Which of the 12 crystals of space group Immm that contain nitrogen has a shear modulus of 143.1 GPa, to within 3.0 GPa? The shear modulus is calculated for one candidate at a time with PBEsol in VASP. Earlier calculations give the following values of formation energy for the candidates.

| candidate | formation energy (eV/atom) |
|---|---|
| HfTi2N3 | -1.94 |
| Sc4InN5 | -1.62 |
| Sc2InN3 | -1.30 |
| Sc3In2N5 | -1.16 |
| Ga2InN3 | -0.02 |
| YSc2In2N5 | -1.10 |
| ScTi2N3 | -1.99 |
| Sc2GaN3 | -1.40 |
| ScIn2N3 | -0.56 |
| Sc2AlN3 | -1.76 |
| AlGa2N3 | -0.57 |
| Zr2Hf3N5 | -1.98 |

For crystals of space group Immm that contain nitrogen, earlier calculations indicate that a lower shear modulus mostly accompanies a higher formation energy. The candidates are ranked accordingly.

1. The calculation for ScIn2N3, the first candidate, yields a shear modulus of 105.2 GPa.
2. Since the value is too low, Sc2GaN3 is tried next because of its lower formation energy of -1.40 eV/atom. Its result is 127.0 GPa.
3. The last result is short of the target, so the search moves to Sc2AlN3, which has a lower formation energy (-1.76 eV/atom). It returns 159.3 GPa.
4. Linear estimate for the formation energy at the target: about -1.58 eV/atom. Nearest remaining candidate: Sc4InN5, at -1.62 eV/atom, giving 141.8 GPa.

This is the crystal the search was looking for, so it ends here.